Target: an entropy at 298 K of 43.3 J/(K·mol of atoms) for CdTe (wurtzite), with a tolerance of 0.4 J/(K·mol of atoms). The setting to vary is the share of Cd replaced by Mg, and the calculations use PBEsol in VASP. We can only run the calculations at 0, 25, 50, 75 and 100 %.

We start at 75 % and get 41.4 J/(K·mol of atoms). That is too low. One run does not show which way to go, so a second run follows at 25 %. It gives 45.8 J/(K·mol of atoms). From the last two runs, a linear estimate points to 53 %. Rounding to the nearest available setting, we run at 50 % and obtain 43.6 J/(K·mol of atoms). That result is close enough to the target of 43.3 J/(K·mol of atoms), and we stop after three runs.